Finding a crystal with a wanted density among crystals of space group Pn-3m

We search 10 crystals of space group Pn-3m for a density of 5.152 g/cm³, within 0.100 g/cm³. Candidates are calculated one by one with PBE in VASP 6.6.1. The mean atomic mass of every candidate is known in advance. It is listed below.

| candidate | mean atomic mass (u) |
|---|---|
| B2Te | 49.74 |
| LiPb2 | 140.45 |
| AlO2 | 19.66 |
| PtF2 | 77.69 |
| Al3Rh2 | 57.35 |
| NiGe2 | 67.98 |
| Mo2Sb | 104.55 |
| Ti2Te | 74.44 |
| In3Sb2 | 117.60 |
| TeS2 | 63.91 |

Among crystals of space group Pn-3m, those with a higher mean atomic mass mostly have a higher density, according to earlier results. The search follows this.

1. First comes Al3Rh2, with a result of 5.026 g/cm³.
2. This lies below the target. We move to a higher mean atomic mass and pick TeS2 (63.91 u). It gives 3.316 g/cm³.
3. TeS2 breaks the rule, since its result moved away from the target. The mean atomic mass alone does not decide. We continue. Since the value is too low, the next candidate has a higher mean atomic mass. That is Mo2Sb, with 104.55 u. Its result is 5.536 g/cm³.
4. The result exceeds the target, so a lower mean atomic mass is needed. PtF2 has 77.69 u and gives 6.737 g/cm³.
5. The result for PtF2 moved away from the target, against the rule of thumb. So mean atomic mass is not all that counts. The search goes on. We need to come down, so we choose NiGe2, whose mean atomic mass is lower, at 67.98 u. This gives 5.144 g/cm³.

This is the crystal we looked for.